Searching crystals that contain niobium for a target maximum zone-centre phonon frequency without LO shift

Which of 13 crystals that contain niobium has a maximum zone-centre phonon frequency without LO shift of 262.9 cm⁻¹, within 20.0 cm⁻¹? The maximum zone-centre phonon frequency without LO shift is calculated for one candidate at a time with PBE in CP2K.

Previous calculations supply the following values of volume per atom:

```
candidate	volume per atom (Å³)
LuNbSi2O8 (I-4m2)	11.142
ZrNbN2 (P-6m2)	11.496
LaNbC2 (P4/mmm)	15.003
KNbS3 (R3m)	24.452
NbMo2 (I4/mmm)	16.643
NbWMo2 (Heusler)	16.410
NbB (Cmcm)	11.569
Ti3NbSi2Ge2 (Pmmm)	15.821
TaNbP2 (Pmm2)	15.984
Nb2W (P-3m1)	17.382
NbC (rock salt)	11.235
TaNbC2 (R-3m)	11.149
NbAs2 (I4/mmm)	17.078
```

Among crystals that contain niobium, a larger volume per atom has mostly gone with a lower maximum zone-centre phonon frequency without LO shift in earlier results, and the search uses this.

1. We begin with NbB. Its maximum zone-centre phonon frequency without LO shift comes out as 592.6 cm⁻¹.
2. To lower the result, we choose NbMo2, whose volume per atom of 16.643 Å³ is larger. The calculation gives 255.6 cm⁻¹.

With a value this close to the target of 262.9 cm⁻¹, this crystal is the answer, found after two runs.